We determine, through calculations with PBE in VASP 6.6.1, the biaxial strain in the (110) plane at which the minimum optical phonon frequency of ZrO2 (P4_2/nmc) equals 84.6 cm⁻¹ within 2.0 cm⁻¹. Runs were possible at -0.75, 0, +0.75 and +1.5 % and at no other settings, which limits the question to these points.

The first run, at 0 %, gives 73.2 cm⁻¹. Since the value is too low and one point gives no direction, we try +0.75 % next, which yields 57.8 cm⁻¹. The straight line through the two latest points crosses the target at about -0.56 %, and the nearest available setting, -0.75 %, yields 85.5 cm⁻¹. That is close enough to the target of 84.6 cm⁻¹, and the search is complete after three runs.